This search looks for the strain along [001] under uniaxial stress at which the transverse strain of AlGaO3 (Cm) comes to -0.7 %, within 0.1 %. Each run uses PBEsol in VASP. Only the values -2, -1, +1 and +2 % can be sampled in the calculations.

A first run at -2 % yields 0.7 %. The value is too high at this point. We moved to -1 %, since a crystal that is stretched in one direction usually shrinks across it. The new value is 0.3 %.

The last change helped but fell short. At +2 %, further along, the result is -0.7 %. This result lies close enough to the target of -0.7 %. The search stops after three runs.

Below is the full list of runs, in the order in which they were made.

```
strain (%)  transverse strain (%)
-2                            0.7
-1                            0.3
2                            -0.7
```